The aim was to find the biaxial strain in the (100) plane at which the density of GeSn (Imm2) reached 5.30 g/cm³, within 0.01 g/cm³. Calculations with PET-MAD-S 1.6 in UPET were used. Runs were possible only at -1.2, 0, +1.2 and +2.4 %.

At 0 %, the first run gave 5.46 g/cm³.

It is known that stretching a crystal usually lowers its density. Because the current value was too high, +1.2 % was chosen next. It gave 5.38 g/cm³.

A straight line through the two latest runs gave about +2.4 % for the target, so the next run was at +2.4 %, the closest available. It gave 5.30 g/cm³.

As this lay within the tolerance, the search stopped here, having used three runs.